### Which of the crystals of space group I4/mmm has the required maximum zone-centre phonon frequency without LO shift

This search goes through 10 crystals of space group I4/mmm one at a time, calculating the maximum zone-centre phonon frequency without LO shift with PBE in VASP, until one reaches 602.2 cm⁻¹ within 20.0 cm⁻¹.

The volume per atom of each candidate is already known from earlier calculations:

```
candidate  volume per atom (Å³)
Cr2Al                      12.6
HfTi2CN2                   10.7
CuPdSn                     17.2
Sr2TiO4                    13.9
Sc4InN5                    11.9
AgW4                       16.5
TaGa3                      16.1
Cd3Br4F2                   31.6
YIr2Si2                    16.6
YAu2P2                     18.9
```

Among earlier results for crystals of space group I4/mmm, those with a larger volume per atom mostly have a lower maximum zone-centre phonon frequency without LO shift, which guides the choice here. The search starts with CuPdSn, giving 191.7 cm⁻¹. That is too low, so next is a crystal with a smaller volume per atom: HfTi2CN2, at 10.7 Å³. It gives 626.7 cm⁻¹. A linear estimate from the last two points suggests a volume per atom near 11.1 Å³. The closest remaining candidate is Sc4InN5, at 11.9 Å³, giving 615.7 cm⁻¹. This is the crystal sought, so the search ends here.